At which pressure does the volume per atom of Ga2In2AsN3 (P3m1) come to 15.365 Å³, within 0.040 Å³? I tried to answer this with PBE+D3(BJ) calculations in the unnamed code. I could only run the calculations at 0, 1, 2, 3 and 4 GPa, so the answer has to come from those settings.

The first calculation, at 0 GPa, comes out at 16.166 Å³.

So far the value was too high. It is well established that pressure lowers the volume per atom, so the next setting to try was 2 GPa, and it gave 15.732 Å³.

Drawing a straight line through the last two results, I expect the target near 3.7 GPa. I ran the closest available setting, 4 GPa, and got 15.385 Å³.

This is within the tolerance, so the search is over.